The question is which of 10 crystals that contain tin reaches a band gap of 1.13 eV within 0.07 eV. Each candidate gets its own LDA calculation in Quantum ESPRESSO.

For reference, here is the volume per atom of every candidate from earlier calculations.

| candidate | volume per atom (Å³) |
|---|---|
| SnO (P4/nmm) | 16.40 |
| Cu3Sn (Fm-3m) | 13.41 |
| SrCaSn2O6 (P4/mmm) | 12.83 |
| GeSn5N8 (Pm) | 15.30 |
| Si3SnO8 (C2) | 14.18 |
| Mg2Sn (antifluorite) | 24.62 |
| TaCoSn (half-Heusler) | 16.60 |
| Ge2SnPb (P-4m2) | 29.12 |
| Sn3N4 (I-43d) | 14.32 |
| SnO2 (rutile) | 11.89 |

I rely on a trend seen in earlier results for crystals that contain tin: those with a larger volume per atom mostly have a smaller band gap.

For Mg2Sn, the first candidate, I get 0.00 eV. That is too low, so I take a crystal with a smaller volume per atom: TaCoSn, with 16.60 Å³. It gives 1.08 eV. That matches the target of 1.13 eV, so the search ends here after two runs.